### Search among crystals that contain gallium for a given estimated Vickers hardness

Which of 10 crystals that contain gallium had an estimated Vickers hardness of 5.16 GPa, to within 0.10 GPa, was determined by calculating one candidate at a time with PBE in VASP. The following table gives the bulk modulus of the candidates, as found in earlier calculations.

```
candidate	structure	bulk modulus (GPa)
Al3Ga3Sb3AsP2	P31m	58.53
GaAlN2	P3m1	183.40
Ga5Sb2As2P	Imm2	55.20
Ga2SbAs	P-4m2	51.19
Ga2In3Sb2As3	R3m	45.74
Al2Ga2Sb3As	R3m	50.04
Al5GaAs3P3	Pmm2	73.81
Ga3BAs4	P-43m	72.49
GaAlP2	P3m1	79.79
GaAlAs2	P3m1	64.25
```

The choice of candidates followed earlier results for crystals that contain gallium, in which a higher bulk modulus mostly came with a higher estimated Vickers hardness.

GaAlAs2 was calculated first and gave 5.92 GPa. The value lay above the target. Ga5Sb2As2P, with a lower bulk modulus of 55.20 GPa, was calculated next and gave 5.44 GPa. A straight line through the last two results put the target at a bulk modulus of about 49.92 GPa. Of the remaining candidates, Al2Ga2Sb3As (50.04 GPa) came nearest and gave 4.62 GPa. A result that low called for a higher bulk modulus. The next candidate, Ga2SbAs, with a bulk modulus of 51.19 GPa, gave 4.92 GPa. After four runs, the search was closed with no crystal found. The guiding rule and the earlier results placed the bulk modulus of the wanted crystal between 51.19 GPa and 55.20 GPa. No candidate left to try lay in this interval. The nearest value obtained was 4.92 GPa, for Ga2SbAs.